# Which of the crystals that contain calcium meets a target elastic constant C13?

This study searches 17 crystals that contain calcium for an elastic constant C13 of 82 GPa within 4 GPa. Each candidate is evaluated in turn with PBE as implemented in VASP 6.6.1. The candidates are listed below together with their mean nearest-neighbour distance, as obtained in earlier calculations.

| candidate | structure | mean nearest-neighbour distance (Å) |
|---|---|---|
| CaTiSO2 | P3m1 | 2.14 |
| BaCa2AsP | P4mm | 2.88 |
| CaTiTeO2 | P4/mmm | 2.34 |
| CaCd2As2 | P-3m1 | 2.81 |
| CaTiSeO2 | P4/mmm | 2.26 |
| CaSnBi2O6 | R-3 | 2.18 |
| Ca2GaCuSe4 | I-42m | 2.57 |
| NaCaLaBr6 | P312 | 2.96 |
| Ca2NF | P-3m1 | 2.46 |
| BaCaSn2O6 | P4/mmm | 2.22 |
| CaMg2Sb2 | P-3m1 | 2.95 |
| CaTi2SnO6 | P4/mmm | 2.11 |
| CaZrAl2O6 | P4/mmm | 1.98 |
| Ca2ZrTiO6 | P4/mmm | 2.13 |
| CaAs2O6 | P-31m | 1.93 |
| CaSc2SnO6 | R-3 | 2.09 |
| CaZrS3 | R32 | 2.62 |

Among crystals that contain calcium, previous calculations show that a larger mean nearest-neighbour distance generally accompanies a lower elastic constant C13. The selection is informed by this correlation.

The initial calculation, for CaCd2As2, returns an elastic constant C13 of 27 GPa.

As this falls short of the target, a crystal with a smaller mean nearest-neighbour distance is chosen next: BaCaSn2O6, with 2.22 Å, which gives 75 GPa.

Joining the two most recent results with a straight line indicates a mean nearest-neighbour distance of roughly 2.13 Å. Ca2ZrTiO6, at 2.13 Å, is the closest remaining choice and returns 82 GPa.

The target is reproduced within the tolerance, and this crystal is accordingly selected.